At which strain along [001] under uniaxial stress does the mean nearest-neighbour distance of GaIn2Sb3 (Pm) come to 2.7608 Å, within 0.0020 Å? We answer this with PBE calculations in VASP. Runs are available at -3, -1.5, 0, +1.5 and +3 % and at no other setting.

At 0 %, the first calculation yields 2.7722 Å. The value so far is too high. Since stretching a crystal usually moves its atoms apart, the search moves to -1.5 %, which gives 2.7622 Å. The value is close enough to the target, so the search concludes after two runs.